A maximum atomic spin moment of 1.89 μB, within 0.09 μB, was sought among 12 films that contain antimony by calculating one candidate at a time with PBEsol in VASP 6.6.1.

The candidates are listed below together with their density of states near the Fermi level, as determined in earlier calculations.

\begin{tabular}{lrrr}
\hline
candidate & crystal structure & film & DOS within 0.2 eV of the Fermi level (states/eV per atom) \\
\hline
Co2Sb(100) & P4/nmm & 9.3 Å & 1.33 \\
CoSb2O6(100) & P4\_2/mnm & 4.7 Å & 0.38 \\
VGaSb(0001) & P3\_112 & 9.3 Å & 0.82 \\
CeZnSbO(100) & P4/nmm & 8.2 Å & 1.55 \\
TiCrSb2(10-10) & – & 14 Å, Sb at the surface & 0.58 \\
MnPtSb(110) & half-Heusler & 10.9 Å & 0.37 \\
CrPdSbAs(10-10) & – & 7 Å, As at the surface & 0.55 \\
FeSb2(001) & Pnnm & 4.7 Å & 0.74 \\
Cr2SbAs(100) & Pmn2\_1 & 5.5 Å & 0.60 \\
RbMnSb(100) & P4/nmm & 11.5 Å & 0.72 \\
Ba3Mn6Sb2P4(101) & – & 11 Å, Sb at the surface & 0.68 \\
TiFeSb(110) & half-Heusler & 6.2 Å & 0.88 \\
\hline
\end{tabular}

In the search, use was made of the tendency, seen in earlier results for films that contain antimony, of a higher density of states near the Fermi level to go mostly with a smaller maximum atomic spin moment. First, CeZnSbO(100) was calculated, yielding a maximum atomic spin moment of 0.87 μB. As the value fell short of the target, Co2Sb(100), whose density of states near the Fermi level is lower at 1.33 states/eV per atom, was calculated next and gave 1.53 μB. This result is too low, so a candidate with a lower density of states near the Fermi level was taken next: TiFeSb(110), with a density of states near the Fermi level of 0.88 states/eV per atom. It gave 1.61 μB. Too low a result led to the choice of a crystal with a lower density of states near the Fermi level, namely FeSb2(001) (0.74 states/eV per atom), which yielded 1.93 μB. The result matches the target of 1.89 μB, and the search among the crystals was ended.